Which share of Mo replaced by Nb puts the lattice parameter c of MoSiC2 (P3m1) at 5.626 Å, allowing 0.003 Å either way? Runs with SevenNet-0 in SevenNet provide the answer. Runs were possible at a fixed set of values, namely 0, 5.56, 11.11 and 25 %.

We start at 25 %. The result is 5.584 Å. The first result, from an end of the range, was too low. All remaining settings lie on one side of it. The next choice is 11.11 %. That run returns 5.609 Å.

The last two runs define a straight line. It hits the target at roughly 1.7 %. At 0 %, the nearest setting, the value is 5.636 Å. A straight line through the last two runs reaches the target at about 4.1 %. The nearest available setting is 5.56 %, which gives 5.625 Å. That does it. The run at 5.56 % gives 5.625 Å, and the target is reached after four runs.